### Finding the biaxial strain in the (001) plane at which ZrHf4C2N3 (Imm2) reaches a target in-plane stress

We want to know at which biaxial strain in the (001) plane the in-plane stress of ZrHf4C2N3 (Imm2) comes to -3.07 GPa, allowing 0.60 GPa either way. MACE-MPA-0 calculations in MACE 0.3.16 will tell us. You can only run the calculation at the following settings: -1, -0.5, +0.5 and +1 %.

At +0.5 %, the first calculation gives 2.86 GPa.

So far the value is too high. Since more stretching needs more tensile stress, the next run uses -0.5 %, which gives -2.97 GPa. This is within the tolerance, so the search ends here.